We look for the strain along [100] under uniaxial stress that gives Ga2AsP (Cm) a volume per atom of 21.98 Å³, within 0.03 Å³, using WC calculations in SIESTA 5.4.2. You may choose from -1.5, 0, +1.5 and +3 %, and no other settings are possible.

A first calculation at -1.5 % yields 21.64 Å³. So far the result is too low, and it is known that stretching a crystal usually gives it more volume. The search therefore continues with 0 % and obtains 21.81 Å³. The last two runs, joined by a straight line, point to about +1.5 %. At +1.5 %, the nearest setting available, the result is 21.98 Å³. This result lies within the tolerance, and the search ends here.